A crystal is sought among 11 crystals of space group I4/mmm whose density lies within 0.20 g/cm³ of 5.03 g/cm³. The candidates are calculated in turn with RPBE, run in VASP 6.6.1.

Known mean atomic masses of the candidates:

| candidate | mean atomic mass (u) |
|---|---|
| H | 1.01 |
| Ta3Cu | 151.60 |
| SiO2 | 20.03 |
| BaZn2As2 | 83.59 |
| BaO2 | 56.44 |
| Cu3O2 | 44.53 |
| Ba2IrO4 | 75.84 |
| CaPd2Ge2 | 79.64 |
| MoSi2 | 50.71 |
| Sc | 44.96 |
| TiH2 | 16.63 |

Among crystals of space group I4/mmm, earlier results show a common trend: the higher the mean atomic mass, the higher the density, in most cases. This trend directs the search. First, CaPd2Ge2 is calculated, with a density of 6.63 g/cm³. The value is too high. Moving to a lower mean atomic mass, we calculate BaO2, whose mean atomic mass is 56.44 u, and obtain 5.13 g/cm³. This crystal is the one sought, and the search ends.